The task is to find the share of Bi replaced by Ga at which the density of AlBi3O6 (R3) reaches 6.543 g/cm³, within 0.200 g/cm³. Calculations with PBEsol in Quantum ESPRESSO answer it. Settings are fixed in advance. They are 0, 33.3, 50, 83.3 and 100 %, and runs are possible at these only.

At 50 %, the first calculation gives 7.249 g/cm³.

The value is too high. With only one run, the right direction is unclear. The second run, at 100 %, gives 5.877 g/cm³.

A linear estimate from the last two runs points to about 76 %. The closest setting that can be used is 83.3 %. The result there is 6.611 g/cm³.

This lies within the tolerance. The search took three runs.